Finding the biaxial strain in the (0001) plane that gives Nb7Co6 (R-3m) a chosen density

For Nb7Co6 (R-3m), we want the biaxial strain in the (0001) plane that gives a density of 9.516 g/cm³ within 0.020 g/cm³. Calculations with PBEsol in VASP settle this. Runs are possible only at the following settings: -2, -1, 0, +1 and +2 %.

We start at 0 % and obtain 9.297 g/cm³.

Our value is too low. It is known that stretching a crystal usually lowers its density. Following that, we try -2 % and obtain 9.517 g/cm³.

This is within the tolerance, so the search ends here.

Interpolation between the runs gives about -1.99 % for exactly 9.516 g/cm³.